Finding the biaxial strain in the (001) plane that gives HfSi5N8 (Pm) a target volume per atom

At which biaxial strain in the (001) plane does the volume per atom of HfSi5N8 (Pm) reach 11.92 Å³, within 0.02 Å³? Calculations with PBEsol in VASP answer this. Only the settings 0, +1.2, +2.4 and +3.6 % are available for runs.

Starting at 0 %, the result is 11.42 Å³.
So far the value is too low. Given that stretching a crystal usually gives it more volume, +2.4 % is run next and produces 11.75 Å³.
From a straight line through the last two results, the target lies near +3.6 %. At +3.6 %, the closest available setting, the result is 11.91 Å³.
That is close enough to 11.92 Å³, and no further runs are made.